Sought: one of 14 crystals that contain phosphorus with an elastic constant C44 of 92.46 GPa, within 4.00 GPa. Candidates are calculated one at a time with PET-MAD-S 1.6 in UPET.

Earlier calculations give the volume per atom for each candidate, as follows.

```
candidate	structure	volume per atom (Å³)
AlB2PN2	I-4m2	9.4
In3P2N	P3m1	22.1
YZnAgP2	P3m1	19.4
Al2BAsP2	P3m1	18.3
B8Sb3As2P3	P3m1	14.6
In7Sb2As4P	R3m	29.8
Ga8Sb3As2P3	P3m1	24.0
AlIn2Sb2P	P3m1	29.8
Al5In2As5P2	R3m	23.7
In2SbP	R3m	30.1
Al2PN	P-4m2	14.7
SiPbP2	P3m1	27.7
Al3B3Sb5P	P3m1	22.0
Ga4Sb2AsP	P-42m	25.0
```

The choice is guided by earlier results for crystals that contain phosphorus: a larger volume per atom usually comes with a lower elastic constant C44.

Starting with In2SbP gives an elastic constant C44 of 21.09 GPa.

The value falls short of the target, so the next candidate has a smaller volume per atom. Al3B3Sb5P, at 22.0 Å³, gives 40.16 GPa.

The value lies below the target, so Al2PN is chosen for its smaller volume per atom, 14.7 Å³. It yields 92.40 GPa.

This is within the tolerance, and the search stops at this crystal after three runs.